At which biaxial strain in the (0001) plane does Co5Ni4Pd (P3m1) have a density of 9.432 g/cm³, within 0.010 g/cm³? We answer this question with SevenNet-0 calculations in SevenNet 0.13.0. Only the settings -2.25, -1.5, -0.75 and 0 % are open to us for calculations.

The search starts at 0 %, where the result is 9.240 g/cm³. The current value is too low, and stretching a crystal usually lowers its density. The next setting is therefore -0.75 %. It returns 9.335 g/cm³. A linear estimate from the last two points puts the target at about -1.52 %. The closest setting available is -1.5 %, and it yields 9.433 g/cm³. The result falls within the tolerance, so no further run is needed.